Selecting from films with (100) faces by ionisation energy

We look for a crystal among 10 films with (100) faces whose ionisation energy is 4.74 eV, to within 0.07 eV. Each candidate is calculated in turn with LDA, using GPAW. The crystal structures used here had been relaxed beforehand with r2SCAN. The following table lists the band gap of each candidate, taken from earlier calculations.

```
candidate       crystal structure             film  band gap (eV)
ZnSn2O3(100)                 C2/m            8.9 Å           1.92
CuBiSeO(100)               P4/nmm            3.9 Å           0.35
Si2Sn(100)                  I-4m2  6.1 Å, H-capped           0.91
ZrSO(100)                  P4/nmm            9.0 Å           1.57
Sr2ZrTiO6(100)               I4/m           11.2 Å           2.85
Pb2SeS(100)                P4/nmm            8.6 Å           1.04
AlIn2As3(100)               I-4m2            8.4 Å           0.94
SiGeO4(100)                  P2_1            4.3 Å           4.22
AlGa2P3(100)                   C2            5.8 Å           0.48
Ga5As4P(100)                 Imm2            6.0 Å           0.28
```

For films with (100) faces, previous results indicate that the ionisation energy is mostly higher where the band gap is larger. This trend is used to choose candidates.

A first calculation, for CuBiSeO(100), yields 4.12 eV. The result lies below the target. We therefore move to a larger band gap and calculate Si2Sn(100) (0.91 eV), which yields 4.71 eV. This crystal is the one sought, and the search ends with two runs in total.